For GaBN2 (P3m1), a density of 5.17 g/cm³ is targeted, with a tolerance of 0.01 g/cm³. The biaxial strain in the (0001) plane is varied, and each setting is calculated with MACE-MPA-0 in MACE. Runs could be carried out at -0.8, 0, +0.8 and +1.6 % and at no other setting.

The search begins at +1.6 %, which gives 5.10 g/cm³.

The last result was too low. The correction follows from the fact that stretching a crystal usually lowers its density. The next run was made at +0.8 %. This gave 5.17 g/cm³. This result lies within the tolerance, so the search ends here.